## Search over biaxial strain in the (100) plane for a target density of ZrNb2MoN4 (Cm)

To find out which biaxial strain in the (100) plane brought the density of ZrNb2MoN4 (Cm) to 7.86 g/cm³ (within 0.02 g/cm³), I did a series of calculations in UPET 0.3.1 with PET-OMat-S. I was limited to runs at 0, +1, +2 and +3 %, so no intermediate settings were tried.

At 0 %, the first result was 7.96 g/cm³. With the result too high, I used the fact that stretching a crystal usually lowers its density to pick the side of the next step. +2 % gave 7.75 g/cm³. The last two runs, joined by a straight line, pointed to about +1.0 %. The closest setting I could use was +1 %, and it gave 7.85 g/cm³. Since that was close enough to 7.86 g/cm³, no further runs were needed.